# A target formation energy among crystals of space group I4_1md

Which of 15 crystals of space group I4_1md has a formation energy of -1.98 eV/atom, within 0.10 eV/atom? Candidates are calculated one at a time with SevenNet-l3i5 in SevenNet. The mean atomic mass of each candidate is already known and is listed below.

| candidate | mean atomic mass (u) |
|---|---|
| SmAlGe | 83.32 |
| YAlGe | 62.84 |
| WMoN | 97.93 |
| NbNO | 40.97 |
| Ga2TeS2 | 66.23 |
| TiTaO4 | 48.80 |
| WP | 107.41 |
| GaIrO4 | 54.32 |
| SnSiO4 | 35.13 |
| TiSiO4 | 23.32 |
| InIrO4 | 61.84 |
| ZrHfO4 | 55.62 |
| HfTiO4 | 48.39 |
| AlIrO4 | 47.20 |
| SiCO4 | 17.35 |

Within crystals of space group I4_1md, earlier results mostly pair a higher mean atomic mass with a higher formation energy. The selection follows this.

1. YAlGe is calculated first and gives -0.63 eV/atom.
2. Above target, so the next pick is TiSiO4, whose mean atomic mass, 23.32 u, is lower. Result: -2.74 eV/atom.
3. The linear estimate from the last two results is a mean atomic mass of about 37.55 u. Of the crystals left, SnSiO4, at 35.13 u, is nearest, and it gives -1.99 eV/atom.

Found it. This crystal meets the tolerance after three runs.